Target: a formation energy of −1.694 eV/atom, within 0.100 eV/atom, among 16 crystals of space group C2. Each candidate is calculated separately with r2SCAN in VASP.

For each candidate, the mean nearest-neighbour distance from earlier calculations is as follows.

| candidate | mean nearest-neighbour distance (Å) |
|---|---|
| AlGa2P3 | 2.362 |
| Sc6GaInN8 | 2.217 |
| Ta2AsPO10 | 1.697 |
| CdGe2SnO7 | 1.817 |
| AlGa3Ag4Se8 | 2.471 |
| Cd2Ge2AsP3 | 2.405 |
| Nb4As3N | 2.456 |
| Hf3Ge3N8 | 1.886 |
| Al3GaRu2 | 2.564 |
| Ti2WMoSi4Ge4 | 2.537 |
| HfWO5 | 1.896 |
| Si3C2O10 | 1.476 |
| ZrTiSi3Ge | 2.618 |
| TiSn2O6 | 1.920 |
| ScInSiGeO7 | 1.758 |
| MgBe3Ge4P8 | 2.234 |

Trend for crystals of space group C2 from earlier results: larger mean nearest-neighbour distance, mostly higher formation energy. The search follows this trend.

1. The search begins with Ti2WMoSi4Ge4, for which the calculated formation energy is −0.263 eV/atom.
2. This is too high, so a crystal with a smaller mean nearest-neighbour distance is next: TiSn2O6, with a mean nearest-neighbour distance of 1.920 Å. It gives −2.249 eV/atom.
3. The straight line through the two latest results reaches the target near a mean nearest-neighbour distance of 2.092 Å. The nearest candidate left is Sc6GaInN8, at 2.217 Å, which gives −1.637 eV/atom.

This meets the target within the tolerance, and the search among the crystals ends here.